Finding a crystal with a chosen volume per atom among crystals of space group P4_2/mnm

We look for a crystal with a volume per atom of 29.4 Å³, give or take 0.5 Å³, among 13 crystals of space group P4_2/mnm. Each candidate is calculated in turn with PBE+U in VASP 6.6.1. Each candidate's mean atomic mass is already available and is shown in the table.

| candidate | mean atomic mass (u) |
|---|---|
| Co2SO6 | 27 |
| Cs2K4Ni2O5 | 48 |
| Mn2SbO6 | 36 |
| Eu2NbC2 | 84 |
| HfO2 | 70 |
| MnTl2F6 | 64 |
| Ni2SeO6 | 32 |
| Eu2Ag2Pb | 145 |
| NaCoAg2O3 | 49 |
| V2BiO6 | 45 |
| Ta2CoO6 | 57 |
| CoPd2F6 | 43 |
| Fe2MoO6 | 34 |

To choose among the candidates, we relied on a trend seen in earlier results for crystals of space group P4_2/mnm: a higher mean atomic mass mostly comes with a larger volume per atom.

For Cs2K4Ni2O5, the first candidate, the calculated volume per atom is 21.5 Å³. The result is below the target. We therefore pick HfO2, whose mean atomic mass is higher at 70 u, and obtain 12.7 Å³. HfO2 did not behave as the rule of thumb predicts, so the mean atomic mass is not all that counts. The search continues from here. Since the value is too low, the next choice is Eu2Ag2Pb, with a higher mean atomic mass of 145 u. Its result is 29.2 Å³. This crystal therefore meets the requirement, which completes the search after three runs.